Which of these 9 films with (001) faces has a surface energy of 1.24 J/m², within 0.05 J/m²? To answer that, the candidates were calculated one at a time with PBE+D3(BJ) in CP2K.

Earlier calculations give the mean nearest-neighbour distance for every candidate, listed here:

| candidate | crystal structure | film | mean nearest-neighbour distance (Å) |
|---|---|---|---|
| LaAs(001) | rock salt | 9.3 Å | 3.030 |
| GeSnO4(001) | P-42_1m | 12.2 Å | 1.957 |
| MgO(001) | rock salt | 12.7 Å | 2.125 |
| TeO2(001) | P4_32_12 | 7.4 Å | 1.964 |
| CsGaS2(001) | C2/c | 8.3 Å | 2.554 |
| AlInO3(001) | C2/m | 11.7 Å | 1.842 |
| CaSi(001) | Cmcm | 3.9 Å | 2.681 |
| SrS(001) | rock salt | 14.9 Å | 2.989 |
| SrCuO2(001) | Cmcm | 5.9 Å | 2.047 |

A helpful pattern from earlier work on films with (001) faces is that those with a larger mean nearest-neighbour distance mostly have a lower surface energy. We can use that to decide which candidate to try. Starting with GeSnO4(001), the calculated surface energy is 2.41 J/m². This is more than the target, which points toward a larger mean nearest-neighbour distance. CaSi(001), with 2.681 Å, gives 1.09 J/m². Drawing a straight line through the last two points, the target should lie near a mean nearest-neighbour distance of 2.599 Å. The closest remaining candidate is CsGaS2(001) at 2.554 Å, which gives 0.51 J/m². The result for CsGaS2(001) moved away from the target, against the rule of thumb, so the mean nearest-neighbour distance is not all that counts. The search goes on. Since the value falls short, the next candidate is SrCuO2(001), whose mean nearest-neighbour distance of 2.047 Å is smaller. The result is 1.21 J/m². That is close enough to 1.24 J/m², so the search stops with this crystal.